Using PET-OMat-S in UPET, we calculate the bulk modulus of 12 crystals that contain tantalum one by one until one reaches 244 GPa within 6 GPa.

For each candidate, the formation energy from earlier calculations is listed below.

\begin{tabular}{lr}
\hline
candidate & formation energy (eV/atom) \\
\hline
Ta2PtWSi4 (Pm) & -0.2244 \\
TaNbWSi6 (I4mm) & -0.3865 \\
Ta5W2C7 (R-3m) & -0.3756 \\
Ta3ZnGa (Cmmm) & -0.1024 \\
Ta5Mo3 (R32) & -0.0187 \\
Ta2Mo3CN4 (P3m1) & -0.6373 \\
Ta2GaFe3 (P6\_3/mmc) & -0.2703 \\
TaVGe4 (Pmc2\_1) & -0.1462 \\
TaAl2Pt (I4/mmm) & -0.3109 \\
TaWSi2Ge2 (C2) & -0.1593 \\
TaVC (P3m1) & -0.5222 \\
Ta3Mo3Si2C4 (P3m1) & -0.3878 \\
\hline
\end{tabular}

Among crystals that contain tantalum, a higher formation energy has mostly gone with a lower bulk modulus in earlier results, and the choice follows this.

The first candidate is Ta2GaFe3, with a bulk modulus of 193 GPa.

Too low. We move to a lower formation energy and take Ta3Mo3Si2C4 (−0.3878 eV/atom), which gives 247 GPa.

This is the crystal that was looked for, and the search ends.